Among 13 crystals of space group R3 that contain oxygen, we look for one that reaches a band gap of 1.928 eV, within 0.200 eV, calculating each candidate with r2SCAN+rVV10 in VASP. Earlier calculations give the formation energy of each candidate, as the following table lists.

| candidate | formation energy (eV/atom) |
|---|---|
| Mg2SiSnO6 | -2.7300 |
| PdIClO8 | -0.0107 |
| GeSn3O6 | -1.6429 |
| NiIClO8 | -0.2828 |
| PtIClO8 | 0.0537 |
| Mg2SiGeO6 | -2.7568 |
| Ge3SnO6 | -1.5981 |
| Ca2TiSnO6 | -3.0187 |
| Mg2ZrSiO6 | -3.2305 |
| Na2TaNbO6 | -2.8343 |
| SnPb3O6 | -1.4167 |
| NbSn2BiO6 | -1.8532 |
| Mg2TiSiO6 | -3.1710 |

Earlier results for crystals of space group R3 that contain oxygen show that those with a higher formation energy mostly have a smaller band gap, and this guides the choice of the next candidate.

A first calculation for Na2TaNbO6 yields 3.245 eV.

Too high, so we pick a crystal with a higher formation energy, namely NbSn2BiO6 at -1.8532 eV/atom. It yields 2.024 eV.

This value meets the target of 1.928 eV, so the search has found its crystal.